## Searching over strain along [001] under uniaxial stress for a target mean nearest-neighbour distance in MgGeO3 (C2/c)

I looked for the strain along [001] under uniaxial stress at which MgGeO3 (C2/c) has a mean nearest-neighbour distance of 1.8286 Å, allowing 0.0004 Å either way, and used PBE in VASP for every run. Runs can be done at 0, +1.5, +3 and +4.5 % and at no other setting.

At 0 %, the first run gave 1.8200 Å. The value so far is too low. Since stretching a crystal usually moves its atoms apart, I moved to +3 %, which gave 1.8255 Å.

The last two runs put the target at about +4.7 % on a straight line. At +4.5 %, the nearest available setting, I got 1.8285 Å. Since this lies within the tolerance, no further runs were needed. The search took three runs in total.